Which of 13 crystals that contain sulfur has a product of resistivity and mean free path of 27.265 ×10⁻¹⁶ Ω m², within 1.000 ×10⁻¹⁶ Ω m²? Calculations with PBE+D3(BJ) in VASP are run for one candidate at a time. The starting point is the volume per atom of each candidate, taken from earlier calculations. The table lists them.

```
candidate,structure,volume per atom (Å³)
TaWSe2S2,P-6m2,19.27
TaWSeS3,P3m1,18.72
CoS,P4/nmm,15.00
Zr2Te2SeS,P3m1,25.94
Hf2TeSeS2,P3m1,23.94
VWSeS3,P3m1,17.49
PtTeS,P3m1,20.11
WSnSe2S2,P-6m2,20.74
NbWSeS3,P3m1,18.59
FeS,P4/nmm,15.43
NbMoSe3S,P3m1,19.78
HfTeS,P3m1,25.12
ZrMoTeS3,P3m1,20.41
```

Earlier work on crystals that contain sulfur links the volume per atom to the product of resistivity and mean free path. Where the volume per atom is larger, the product of resistivity and mean free path is mostly larger as well. This guides the selection.

The first candidate is CoS. Its product of resistivity and mean free path comes out as 11.014 ×10⁻¹⁶ Ω m². This result is too low. A crystal with a larger volume per atom is taken next. This is TaWSe2S2, with a volume per atom of 19.27 Å³, and it gives 31.625 ×10⁻¹⁶ Ω m². A straight line through the last two results puts the target at a volume per atom of about 18.37 Å³. Of the remaining candidates, NbWSeS3 comes nearest, with 18.59 Å³. It gives 27.505 ×10⁻¹⁶ Ω m². It meets the target of 27.265 ×10⁻¹⁶ Ω m² within the tolerance. The search ends after three runs.